# Search among crystals of space group R-3m that contain tellurium for a specified value of the shear modulus

Calculations with LDA in SIESTA are used to find, among 10 crystals of space group R-3m that contain tellurium, a crystal whose shear modulus equals 31.8 GPa to within 0.3 GPa. Only one candidate is calculated at a time.

Values of mean nearest-neighbour distance from earlier calculations are given below for all candidates.

```
candidate  mean nearest-neighbour distance (Å)
Bi2Te2Se                                  3.05
SnPbTe2                                   3.16
Sc2Te3                                    2.83
Bi4Te3Se3                                 3.00
Sc2Te2Se                                  2.79
Ga2TeS                                    2.70
Bi2Te2S                                   3.00
Pb2TeSe                                   3.09
LiYTe2                                    2.98
Sn2TeSe                                   3.02
```

Among crystals of space group R-3m that contain tellurium, earlier results indicate that the shear modulus is mostly higher where the mean nearest-neighbour distance is larger. This trend was used in selecting candidates. Starting with Bi2Te2Se, a value of 25.0 GPa is obtained. As the value falls short of the target, a candidate with a larger mean nearest-neighbour distance is chosen, namely SnPbTe2 (3.16 Å), which yields 31.8 GPa. This crystal is thus the one sought, and no further candidates were calculated. In total, two runs were made.